For FeReAs (P-62m) I wanted the pressure at which the lattice parameter a reaches 5.8893 Å, within 0.0030 Å. I searched for it with PBE calculations in the unnamed code. The settings are limited to 0, 2.5, 5, 7.5 and 10 GPa, so any run has to use one of them.

The first run, at 0 GPa, gave 5.9143 Å.

The current value is too high. Pressure usually shortens the lattice parameters, so I chose 5 GPa as the next setting. It gave 5.8792 Å.

A linear estimate from the last two runs points to about 3.6 GPa. I used 2.5 GPa, the closest available setting, and it gave 5.8963 Å.

This search ended without a match. 2.5 GPa and 5 GPa are next to each other among the available settings, and their results enclose 5.8893 Å, yet both fall outside the tolerance. I record 2.5 GPa as the closest, with 5.8963 Å. Interpolating linearly between them puts the target at about 3.5 GPa.